### Screening crystals of three elements by density

A density of 3.03 g/cm³ is wanted, within 0.20 g/cm³. The candidates are 12 crystals of three elements. Each is calculated in turn, with rev-vdW-DF2 in VASP. The table below gives the known mean atomic mass of every candidate.

| candidate | mean atomic mass (u) |
|---|---|
| ZrHfCl8 (P2) | 55.3 |
| MoSbBr (P-6m2) | 99.2 |
| InAuO (Pma2) | 109.3 |
| CrSiS3 (R-3) | 35.3 |
| ZrGeTe4 (Cmc2_1) | 112.4 |
| Sn4Te3Se5 (Pm) | 104.4 |
| Cu2ReBr6 (R-3) | 88.1 |
| Zn2TeS (P-4m2) | 72.6 |
| ZrSO (P3m1) | 46.4 |
| V2Ge2Te5 (P-3m1) | 98.3 |
| MoSnSe4 (P3m1) | 88.4 |
| AuBiF4 (Cmmm) | 80.3 |

For crystals of three elements, earlier results indicate that mean atomic mass and density mostly rise together. The candidates are chosen with this in mind.

The first choice is V2Ge2Te5, with a result of 6.34 g/cm³. Too high a value is found. Next comes ZrSO, whose mean atomic mass is lower, at 46.4 u. The result is 4.51 g/cm³. The result is too high. A lower mean atomic mass is therefore sought. CrSiS3 is chosen (35.3 u), and it gives 3.15 g/cm³. A value of 3.15 g/cm³ is found for CrSiS3. This meets 3.03 g/cm³. All together, three runs were needed.